Which of 9 crystals of three elements has a maximum zone-centre phonon frequency without LO shift of 270 cm⁻¹, within 20 cm⁻¹? Candidates are calculated one at a time with r2SCAN+D4 in VASP 6.6.1. For each candidate, the bulk modulus has been calculated before. These values are summarised in the table that follows.

```
candidate     structure  bulk modulus (GPa)
MgHgTe2            P3m1                  40
InB3Sb4           P-43m                  81
CsKTe      half-Heusler                  13
CsKS       half-Heusler                  17
MgHgSe2            P3m1                  51
K2IBr            P4/mmm                  17
CsCdSb           P4/nmm                  21
K4SeS              R-3m                  19
CdH2O2            P-3m1                  55
```

The choice of candidates is guided by earlier results for crystals of three elements. In these, the maximum zone-centre phonon frequency without LO shift is mostly higher when the bulk modulus is higher.

1. The first candidate is MgHgTe2, with a maximum zone-centre phonon frequency without LO shift of 247 cm⁻¹.
2. Too low a result calls for a higher bulk modulus. The candidate MgHgSe2, at 51 GPa, gives 275 cm⁻¹.

The result agrees with the target of 270 cm⁻¹ within the tolerance. This crystal is the one looked for.